# Search over strain along [001] under uniaxial stress for a target transverse strain in Ba3ZrHf2O9 (P4/mmm)

The objective was a transverse strain of 0.273 % (tolerance 0.060 %) for Ba3ZrHf2O9 (P4/mmm), adjusted through the strain along [001] under uniaxial stress. Runs were done in VASP with LDA. No runs could be made outside the settings -3, -1.5, +1.5 and +3 %.

The search started at −3 %, which gave 0.610 %. Because a crystal that is stretched in one direction usually shrinks across it, and because the value so far was too high, the search continued with −1.5 %. This run gave 0.298 %. The tolerance was met, and the search ended here.